Finding the right pressure for a target band gap in SnPbO3 (cubic perovskite)

Using PBEsol in VASP, I looked for the pressure at which the band gap of SnPbO3 (cubic perovskite) equals 2.024 eV to within 0.030 eV. Only the following settings could be computed: 0, 3, 6 and 9 GPa.

My first run, at 0 GPa, gives 1.369 eV. Because I had started at an extreme setting and fallen short, there was only one direction left to go. I moved to 3 GPa and obtained 1.597 eV.

By a straight line through the last two points, the target should lie around 8.6 GPa. At 9 GPa, the nearest setting, the result is 2.018 eV. Since this is within the tolerance, there was no need for another run.